## Target longitudinal speed of sound within crystals of four elements: candidate search

From 16 crystals of four elements, a crystal with a longitudinal speed of sound of 6.7 km/s, within 0.2 km/s, is to be found. Candidates are calculated singly with PET-OMat-S in UPET 0.3.1. For each candidate, the volume per atom from previous calculations is shown in the table below.

\begin{tabular}{lr}
\hline
candidate & volume per atom (Å³) \\
\hline
In4Sb2AsP (R3m) & 32.207 \\
Hg2PdPt3Te6 (P-3m1) & 25.509 \\
Co2PdIrSi4 (Pm) & 13.179 \\
Ga4Sb2AsP (P-42m) & 26.068 \\
BaTiAg2S4 (I222) & 24.691 \\
Ga3AsPN (P3m1) & 18.619 \\
VGaCu2Se4 (I-4) & 22.490 \\
CoNi3Pt4Si8 (Pm) & 13.673 \\
TiNi3Ir3W (Pmm2) & 13.386 \\
MgAlInO4 (R3m) & 11.530 \\
Zr2NbMoB8 (Pmmm) & 9.656 \\
Li4Ag2BiSb (P-4m2) & 19.231 \\
CsRb3Ga4S8 (C2) & 31.155 \\
Ga2B2SbP3 (Fmm2) & 17.523 \\
ZrTaNb2N4 (P4mm) & 11.243 \\
Cs2SnICl5 (I4mm) & 37.394 \\
\hline
\end{tabular}

The choice is guided by a trend seen in earlier results for crystals of four elements: as the volume per atom rises, the longitudinal speed of sound mostly falls. A longitudinal speed of sound of 8.9 km/s is obtained for Zr2NbMoB8, the first candidate. Since the value is too high, Li4Ag2BiSb is calculated next for its larger volume per atom of 19.231 Å³. The result is 3.1 km/s. A linear estimate from the last two results places the target near a volume per atom of 13.288 Å³. The closest remaining candidate, TiNi3Ir3W at 13.386 Å³, yields 5.3 km/s. From a straight line through the two latest results, a volume per atom of about 9.666 Å³ is expected. Of the remaining crystals, ZrTaNb2N4 (11.243 Å³) is nearest, giving 6.7 km/s. The crystal sought is thus identified after four runs.